Among 12 crystals of three elements, I looked for one with an effective hole mass of 1.0 mₑ within 0.1 mₑ, calculating the effective hole mass with LDA in VASP 6.6.1 for one candidate at a time. Before these calculations, I had relaxed all structures with PBEsol. The following table gives the previously calculated band gap for each candidate.

| candidate | band gap (eV) |
|---|---|
| NaLiTe (P4/nmm) | 2.21 |
| ScAlO3 (cubic perovskite) | 1.39 |
| Al5As4P (Imm2) | 1.31 |
| Y2GeS4 (I-4m2) | 0.98 |
| ScInN2 (Fd-3m) | 1.61 |
| Ga5CuS8 (P-42m) | 0.90 |
| K4Br3Cl (Im-3m) | 3.92 |
| LaOF (R-3m) | 4.17 |
| Zn4TeSe3 (P-43m) | 0.91 |
| ZnCd3Te4 (P3m1) | 0.58 |
| YOF (R-3m) | 4.88 |
| SiSnC2 (P6_3mc) | 1.59 |

Within crystals of three elements, earlier calculations show that the effective hole mass mostly rises together with the band gap, such that a larger band gap means a larger effective hole mass. The search followed this trend.

The first candidate was NaLiTe, for which I obtained an effective hole mass of 0.4 mₑ.

That is too low. Moving to a larger band gap, I calculated K4Br3Cl, whose band gap is 3.92 eV, and found 1.0 mₑ.

This matches the target of 1.0 mₑ within the tolerance, so the search ended here after two runs.